# Dependence of the mean nearest-neighbour distance of Sn3Pb5Se8 (P2/m) on pressure

For Sn3Pb5Se8 (P2/m), the pressure is varied until the mean nearest-neighbour distance lies within 0.006 Å of 2.934 Å. The mean nearest-neighbour distance at each setting is calculated with PET-OMat-S in UPET. Runs are available only at 0, 1.5, 3 and 6 GPa.

We begin at 1.5 GPa and obtain 3.018 Å. Because pressure usually brings the atoms closer together, a value that is too high calls for a move toward 3 GPa. That run gives 2.989 Å. From the last two runs, a straight line places the target at roughly 5.8 GPa, so the nearest available setting, 6 GPa, is run next and gives 2.937 Å. This meets the target of 2.934 Å within the allowed deviation. No further runs are needed.